At which pressure does the mean nearest-neighbour distance of Al3Ga4InSb8 (R3m) reach 2.61 Å, within 0.01 Å? PBEsol calculations in VASP answer this. Calculations are available only at the following settings: 0, 1, 2 and 4 GPa.

A first run is made at 0 GPa. It gives 2.66 Å. It is known that pressure usually brings the atoms closer together. As the value is too high, the search moves to 1 GPa and obtains 2.65 Å. A straight line through the two latest runs gives about 5.0 GPa. Rounded to the nearest setting, 4 GPa, the run yields 2.61 Å. This is within the tolerance, which ends the search after three runs.